Which of 8 crystals of space group P6_322 has a band gap of 1.927 eV, within 0.200 eV? We calculate the band gap for one candidate at a time with PBE in VASP 6.6.1.

The following table gives the known mean nearest-neighbour distance of the candidates. All values are from earlier calculations.

| candidate | mean nearest-neighbour distance (Å) |
|---|---|
| SiO2 | 1.6196 |
| Zr3O | 2.2780 |
| SnO2 | 1.9505 |
| GeO2 | 1.7496 |
| Zr3N | 2.2686 |
| CO2 | 1.3880 |
| NbAl5 | 2.8084 |
| Cd3N | 2.4010 |

Among crystals of space group P6_322, a larger mean nearest-neighbour distance mostly goes with a smaller band gap. Earlier results show this, and the search uses it. We start with Cd3N. It gives 0.000 eV. This falls short. The next candidate, SnO2, has a smaller mean nearest-neighbour distance of 1.9505 Å. Its result is 1.913 eV. This is the one that was looked for. The search stops after two runs.